Which strain along [100] under uniaxial stress puts the volume per atom of Ti2CN (P4/mmm) at 9.483 Å³, allowing 0.006 Å³ either way? Runs with GFN1-xTB in tblite provide the answer. Runs were possible at a fixed set of values, namely -1.6, -0.8, 0, +0.8 and +1.6 %.

A first run at 0 % returns 9.515 Å³.

The result is too high. Basic physics says that stretching a crystal usually gives it more volume. This makes −0.8 % the sensible next setting. It returns 9.483 Å³. This meets the target closely enough, and the search ends.